Searching crystals that contain tin for a given Young's modulus

Task: among 11 crystals that contain tin, find one with a Young's modulus of 97 GPa, within 9 GPa. The Young's modulus is calculated one candidate at a time with SevenNet-0 in SevenNet 0.13.0. For each candidate, earlier calculations have already given the mean nearest-neighbour distance:

| candidate | structure | mean nearest-neighbour distance (Å) |
|---|---|---|
| HfZn2SnO6 | R3 | 2.03 |
| Si4GeSn2 | R3m | 2.46 |
| KTlSnF6 | P3m1 | 2.20 |
| Sr2TaSnO6 | P4/mmm | 2.21 |
| Ca2NbSnO6 | P4/mmm | 2.20 |
| SiGe2SnO8 | Immm | 1.87 |
| Zr6SnPbO8F12 | F-43m | 2.21 |
| Si9Sn | I-4 | 2.38 |
| Si3Sn2C5 | P3m1 | 1.98 |
| SrCa6Sn | P4/mmm | 3.59 |
| CuAgHgSnTe4 | I-4 | 2.69 |

Among crystals that contain tin, those with a larger mean nearest-neighbour distance mostly have a lower Young's modulus, according to earlier results. The choice follows that.

CuAgHgSnTe4 comes first, with a Young's modulus of 24 GPa. Too low. A crystal with a smaller mean nearest-neighbour distance comes next: Sr2TaSnO6, at 2.21 Å. It gives 180 GPa. The last two points suggest, on a straight line, a mean nearest-neighbour distance of about 2.47 Å. With 2.46 Å, Si4GeSn2 is the closest remaining choice, giving 46 GPa. Linear estimate from the last two results: a mean nearest-neighbour distance near 2.36 Å. Of the remaining candidates, Si9Sn, at 2.38 Å, comes nearest. Result: 100 GPa. Si9Sn meets the target with 100 GPa, after four runs.